Which of 13 crystals of space group Imma has an electronic permittivity of 5.8, within 0.1? The electronic permittivity is calculated for one candidate at a time, with PBEsol in VASP. Earlier calculations give the band gap of each candidate. The table lists them.

| candidate | band gap (eV) |
|---|---|
| SrHfO3 | 4.0 |
| Mg2H3F | 4.1 |
| ZnAlGaO4 | 3.1 |
| SiO2 | 5.5 |
| MgGaInO4 | 2.2 |
| MgScGaO4 | 3.3 |
| SrSnO3 | 1.9 |
| Y2HfTiO7 | 2.9 |
| MgAlGaO4 | 3.9 |
| Si2GeN4 | 1.8 |
| K2Mg2SbP | 1.4 |
| LaAlO3 | 3.7 |
| K2Li2SeS | 2.8 |

Earlier results for crystals of space group Imma show a trend. Those with a larger band gap mostly have a lower electronic permittivity. This guides the choice. The first candidate is SiO2. Its electronic permittivity comes out at 2.0. Too low. We move to a smaller band gap and pick SrSnO3 (1.9 eV). The result is 4.4. Below target, so the search turns to a smaller band gap. K2Mg2SbP has 1.4 eV and gives 6.9. A straight line through the last two results puts the target at a band gap of about 1.6 eV. Of those left, Si2GeN4 comes nearest, at 1.8 eV. It gives 5.8. It meets the tolerance. This crystal is the answer, found after four runs.